Target density for AlGa2In3As6 (P-4m2) through adjustment of the strain along [100] under uniaxial stress

We want to find the strain along [100] under uniaxial stress at which AlGa2In3As6 (P-4m2) has a density of 5.180 g/cm³, give or take 0.004 g/cm³. The runs use PBEsol in VASP. Keep in mind that calculations can be run only at 0, +1.2, +2.4 and +3.6 %, so the answer has to be one of these settings.

A first run at 0 % yields 5.238 g/cm³. The result so far is too high, and stretching a crystal usually lowers its density. On that basis the search continues with +1.2 %, which returns 5.208 g/cm³.

From the last two runs, a linear estimate gives about +2.3 %. At +2.4 %, the nearest available setting, the result is 5.178 g/cm³. With this result inside the tolerance, the search is complete. It took three runs in total.